Density of crystals of space group P-4m2: search for a target value

This search looked among 11 crystals of space group P-4m2 for one with a density of 4.3 g/cm³, within 0.1 g/cm³, calculating one candidate after another with r2SCAN in the unnamed code.

Known values of the mean atomic mass for the candidates were as follows:

```
candidate   mean atomic mass (u)
La2GaNiSb4                   112
ZnCdO2                        52
ZrHfS4                        66
HgPbTe2                      166
Zr2HfTiO8                     45
AlGaIn2As4                    78
HfSi3O8                       33
MgZnO2                        30
Sr2CdSe2F2                    69
TiSiC2                        25
InAuSb2                      139
```

For crystals of space group P-4m2, a higher mean atomic mass had mostly gone with a higher density in earlier results, and this was used to decide which candidate to try.

1. The first candidate was ZrHfS4, with a density of 5.3 g/cm³.
2. Too high, so the search moved to a lower mean atomic mass, choosing MgZnO2 at 30 u. It gave 4.3 g/cm³.

The crystal sought had been found, after two runs.